## Finding the biaxial strain in the (11-20) plane that gives BiFeO3 (R3c) a set effective electron mass

We sought the biaxial strain in the (11-20) plane at which the effective electron mass of BiFeO3 (R3c) reached 2.08 mₑ to within 0.04 mₑ, using HSE06 calculations in the unnamed plane-wave code. Only the settings -2, -1, 0, +1 and +2 % were accessible to the calculations.

A first run at -2 % gave 1.69 mₑ. With the first run at one end of the range and its value too low, the remaining settings all lay on one side. We ran -1 % next and obtained 1.88 mₑ. Following a straight line through the previous two runs to about +0.1 %, we ran at the nearest setting, 0 %, and obtained 2.06 mₑ. It was within the tolerance, so the search stopped there.